# Searching among films with (110) faces for a target surface energy

Here the question was which of 9 films with (110) faces reaches a surface energy of 3.4 J/m², to within 0.1 J/m². The candidates were done one after another with PBEsol in VASP 6.6.1.

The table below lists the mean nearest-neighbour distance for each candidate, as known from earlier calculations.

| candidate | crystal structure | film | mean nearest-neighbour distance (Å) |
|---|---|---|---|
| HgTe(110) | zinc blende | 9.2 Å | 2.7639 |
| NbC(110) | rock salt | 12.6 Å | 2.1692 |
| HfTiSi4(110) | F222 | 4.2 Å | 2.4551 |
| CuAu(110) | P4/mmm | 4.0 Å | 2.6134 |
| TlBr(110) | rock salt | 13.9 Å | 3.1323 |
| TiRuTe(110) | half-Heusler | 6.4 Å | 2.5308 |
| CdS(110) | rock salt | 13.4 Å | 2.6310 |
| Zr2CuPt(110) | P4/mmm | 7.0 Å | 2.7652 |
| SrS(110) | rock salt | 16.9 Å | 2.9233 |

A helpful pattern from earlier work on films with (110) faces is that those with a larger mean nearest-neighbour distance mostly have a lower surface energy. We can use that to decide which candidate to try.

Starting with TlBr(110), the calculated surface energy is 0.2 J/m². Since the value falls short, the next candidate is NbC(110), whose mean nearest-neighbour distance of 2.1692 Å is smaller. The result is 3.4 J/m². This crystal is the answer, since its result is within the tolerance of the target.